### Exercise: finding a target minimum direct gap among crystals of four elements

The task is to find, among 9 crystals of four elements, one with a minimum direct gap of 1.176 eV within 0.040 eV. Candidates are calculated one after another using r2SCAN in VASP. The geometries come from an earlier relaxation with r2SCAN+D3(BJ).

The following table gives the known mean atomic mass for each candidate.

| candidate | mean atomic mass (u) |
|---|---|
| Mo2TeSe2S (P3m1) | 84.92 |
| Mg2CdSn5O8 (Pm) | 55.16 |
| WMoSe2S2 (Cm) | 83.64 |
| HfSn2SeS5 (P3m1) | 72.80 |
| AlB4As2N3 (Cm) | 26.21 |
| SnH4N2F2 (C2/m) | 20.97 |
| W2Mo2Te5S3 (Pm) | 107.81 |
| Mo4Te3SeS4 (Pm) | 81.15 |
| ZrTiSe2S2 (P3m1) | 60.19 |

Previous work on crystals of four elements shows that a higher mean atomic mass mostly comes with a smaller minimum direct gap, which gives us a sensible order in which to try the candidates.

1. Our first candidate, Mo2TeSe2S, gives 0.749 eV.
2. To bring the value up, we pick a crystal with a lower mean atomic mass: HfSn2SeS5, at 72.80 u. This gives 1.605 eV.
3. The last two results, joined by a straight line, point to a mean atomic mass near 78.87 u. We therefore try Mo4Te3SeS4 (81.15 u), the nearest remaining candidate, and obtain 1.166 eV.

This crystal meets the requirement, so no further candidates need to be checked.